Setting the biaxial strain in the (010) plane to obtain a target mean nearest-neighbour distance for YSc4N5 (C2/m)

The task is to find the biaxial strain in the (010) plane at which YSc4N5 (C2/m) has a mean nearest-neighbour distance of 2.210 Å, to within 0.005 Å, using calculations with PBE in VASP 6.6.1. Keep in mind that runs are available only at -4.5, -3, -1.5 and 0 %, so the answer has to be one of these values.

We begin with a run at 0 %, which gives 2.240 Å. Our current result is too high, and we know that stretching a crystal usually moves its atoms apart. This tells us which side of the range to search, and the next run, with -3 %, gives 2.197 Å. A straight line through the last two runs reaches the target at about -2.1 %. The nearest available setting is -1.5 %, and it gives 2.221 Å. Since -3 % and -1.5 % are neighbouring settings and neither of their results comes within the tolerance of the target, there is nothing left to try, even though the target of 2.210 Å lies between them. We therefore record -1.5 %, with 2.221 Å, as the closest setting, and note that linear interpolation puts the target at about -2.2 %.